Among 12 crystals of space group P3m1 that contain phosphorus, we look for one with a density of 2.920 g/cm³, to within 0.100 g/cm³. Calculations use PBE in the unnamed code, one candidate per run. Here are the candidates with their known mean atomic masses:

| candidate | mean atomic mass (u) |
|---|---|
| Al3BP4 | 27.0 |
| Ga2AsP | 61.3 |
| Al2BP3 | 26.3 |
| Al5BP6 | 27.6 |
| B5P | 14.2 |
| Ga3As2P | 65.0 |
| Ga3P | 60.0 |
| Ga3AsP2 | 57.7 |
| In3BiP2 | 102.6 |
| AlB3P4 | 22.9 |
| Al5GaP6 | 32.5 |
| GaIn2P3 | 65.4 |

We choose candidates with one rule in mind: in earlier results for crystals of space group P3m1 that contain phosphorus, those with a higher mean atomic mass mostly had a higher density. First up is Al5BP6, which gives 2.362 g/cm³. Because the result is too low, Al5GaP6 is calculated next. Its mean atomic mass of 32.5 u is higher, and it yields 2.588 g/cm³. That's too low, so next is a crystal with a higher mean atomic mass: Ga3AsP2, at 57.7 u. It gives 4.401 g/cm³. The search ends here without a match. Going by the results so far and the rule that guided the search, the crystal we want should have a mean atomic mass between 32.5 u and 57.7 u, but none of the untried candidates falls in that range. The closest result came from Al5GaP6, at 2.588 g/cm³.